The aim is to find the strain along [100] under uniaxial stress at which the density of Sr2PbO4 (Pbam) equals 6.834 g/cm³ to within 0.004 g/cm³. Calculations were performed with PBEsol in VASP. Within this data set, the setting takes the values -1.5, -0.75, 0, +0.75 and +1.5 % only.

The search starts at -1.5 %, with a result of 6.853 g/cm³. It is known that stretching a crystal usually lowers its density. As the value so far is too high, the next run used -0.75 % and yielded 6.833 g/cm³. The deviation from the target of 6.834 g/cm³ is within the tolerance, and the search ends after two runs.